Finding the biaxial strain in the (0001) plane that gives Si2Ge3 (R3m) a target density

At what biaxial strain in the (0001) plane does the density of Si2Ge3 (R3m) reach 3.987 g/cm³, within 0.006 g/cm³? We answer this with GFN1-xTB calculations in tblite. Calculations can only be run at the following settings: -2.4, -1.6, -0.8 and 0 %.

The first run, at 0 %, gives 3.904 g/cm³. The value so far is too low. Since stretching a crystal usually lowers its density, the next run uses -0.8 %, which gives 3.947 g/cm³. Linearly, the target should lie near -1.54 %. The closest setting available is -1.6 %, and it gives 3.990 g/cm³. Close enough to 3.987 g/cm³, so the search is complete.